At which pressure does the heat capacity at 300 K of BP (wurtzite) reach 14.16 J/(K·mol of atoms), to within 0.05 J/(K·mol of atoms)? We answer this with PBEsol calculations in Quantum ESPRESSO 7.5. Keep in mind that runs can be done only at 0, 4, 8 and 16 GPa.

The first run, at 16 GPa, gives 13.70 J/(K·mol of atoms).

An extreme setting was used first, and the result was too low. The remaining candidates all lie on one side of it. Next is 8 GPa, with a result of 14.15 J/(K·mol of atoms). That is close enough to the target of 14.16 J/(K·mol of atoms), and the search stops.